The Young's modulus across crystals that contain molybdenum and a match to the target

I went looking among 9 crystals that contain molybdenum for one with a Young's modulus of 390.46 GPa (tolerance 9.00 GPa), running UPET with PET-OMAD-S on one candidate after another.

For each candidate, the formation energy is known from calculations done before:

```
candidate,formation energy (eV/atom)
Ta3NbWMo3 (Cmm2),-0.07
TaNbMo2 (P4/mmm),-0.14
WMo2Sn6 (C222),0.20
WMoSi4 (C2/m),-0.52
Nb2PtIrMo4 (Pm),-0.22
VMoC (I-4m2),-0.26
HfNb2Mo3N6 (P-6m2),-0.93
AgMo3 (P2/m),0.34
MoPb2 (P6_222),0.68
```

Among crystals that contain molybdenum, a higher formation energy has mostly gone with a lower Young's modulus in earlier results. I let that steer which candidate to try.

The first candidate was TaNbMo2. Its Young's modulus is 151.36 GPa. As the last result was too low, the search moved to a lower formation energy and took WMoSi4 (-0.52 eV/atom), giving 389.00 GPa. That makes this the crystal I was after, matching 390.46 GPa closely enough.